At which biaxial strain in the (001) plane does the in-plane stress of SiGe9 (I-4m2) come to 1.31 GPa within 0.30 GPa? This was determined from a series of PBEsol calculations performed with CP2K. Runs are available at -2.4, -1.2, +1.2 and +2.4 % and at no other settings.

A calculation at +2.4 % gives a value of 2.63 GPa. Given that more stretching needs more tensile stress, and that the value found so far is too high, the search continues at −1.2 %. The result there is −1.50 GPa. The last two values, joined by a straight line, point to about +1.2 %. Since +1.2 % is the closest available setting, it was used next and gives 1.37 GPa. This meets the target within the tolerance, and the search is therefore complete.

The table below lists all the calculations described above in the order in which they were carried out.

```
strain (%),in-plane stress (GPa)
2.4,2.63
-1.2,-1.50
1.2,1.37
```